There are 10 candidates, all of them crystals of two elements. We want one with a Fermi velocity of 4.317 ×10⁵ m/s, accurate to 0.090 ×10⁵ m/s. The calculations use PBE, run in CP2K. The geometries used here come from an earlier relaxation with rVV10.

The table below gives the known mean atomic mass of every candidate.

```
candidate  structure  mean atomic mass (u)
VS2        CdI2 type                  38.4
IrTe2      CdI2 type                 149.1
NbSe2          P-3m1                  83.6
CrSe2          P-3m1                  70.0
RhTe2      CdI2 type                 119.4
TiSe2          P-3m1                  68.6
NbS2       CdI2 type                  52.3
CrTe2      CdI2 type                 102.4
CrS2       CdI2 type                  38.7
VSe2           P-3m1                  69.6
```

For crystals of two elements, earlier results link the mean atomic mass to the Fermi velocity. A higher mean atomic mass mostly comes with a higher Fermi velocity. The search follows this trend.

First we take VS2. Its Fermi velocity is 3.222 ×10⁵ m/s. That value is too low. A higher mean atomic mass should help, so we try CrSe2 (70.0 u). The result is 3.863 ×10⁵ m/s. A straight line through the last two results puts the target at a mean atomic mass of about 92.4 u. Of the remaining crystals, NbSe2 comes nearest, with 83.6 u. It gives 4.285 ×10⁵ m/s. The value matches the target within the tolerance. This crystal is the one sought, found after three runs.